## Vanadium-doped crystals that contain oxygen: selection by change in volume per atom

Among 11 vanadium-doped crystals that contain oxygen, a crystal with a change in volume per atom of −2.084 %, to within 0.200 %, was sought. Candidates were calculated one after another with PET-OMat-S, using UPET.

Earlier calculations had already provided the distance to the site's neighbours for each candidate, as shown below.

| candidate | crystal structure | defect | mean distance to neighbours (Å) |
|---|---|---|---|
| CaTiGeO5 | C2/c | V-doped, cell of 32 atoms | 1.9781 |
| BaTiB2O6 | R-3 | V-doped, cell of 40 atoms | 1.9624 |
| SiGeO4 | C222_1 | V-doped, cell of 24 atoms | 1.8111 |
| MgTiO3 | R-3 | V-doped, cell of 40 atoms | 1.8914 |
| SrSnO3 | Imma | V-doped, cell of 30 atoms | 1.9936 |
| NbO2 | I4_1/a | V-doped, cell of 24 atoms | 2.1259 |
| Al2SiO5 | P-1 | V-doped, cell of 32 atoms | 1.8102 |
| HfGeO4 | I4_1/a | V-doped, cell of 24 atoms | 2.1464 |
| Ta2O5 | Cmmm | V-doped, cell of 28 atoms | 1.9425 |
| HfO2 | P4_2/nmc | V-doped, cell of 48 atoms | 1.8649 |
| GeSnO4 | Cmmm | V-doped, cell of 24 atoms | 1.9751 |

In earlier results for vanadium-doped crystals that contain oxygen, crystals whose distance to the site's neighbours was larger mostly had a smaller change in volume per atom. Candidates were chosen with this in mind.

The first candidate was V-doped Al2SiO5, whose change in volume per atom came out as 2.281 %. The value lay above the target, so the search moved to a larger distance to the site's neighbours. For V-doped NbO2, with 2.1259 Å, the calculation gave −0.534 %. As the value exceeded the target, the next candidate was V-doped HfGeO4, whose distance to the site's neighbours was larger at 2.1464 Å. The result was −2.156 %. This crystal satisfied the requirement of −2.084 %, and the search closed after three runs.